At what biaxial strain in the (0001) plane does the density of SiC (P6_3mc) reach 3.049 g/cm³, within 0.010 g/cm³? Calculations with PBEsol in VASP answer the question. Runs were possible at a fixed set of values, namely 0, +1.5, +3 and +4.5 %.

The first run, at 0 %, gives 3.216 g/cm³. A known effect guides the next step: stretching a crystal usually lowers its density. The value so far is too high. So the search moves to +1.5 %. That run gives 3.131 g/cm³. A linear estimate from the last two runs puts the target near +2.9 %. We run at +3 %, the nearest setting. The result is 3.049 g/cm³. That counts as a match for 3.049 g/cm³. The search stops after three runs.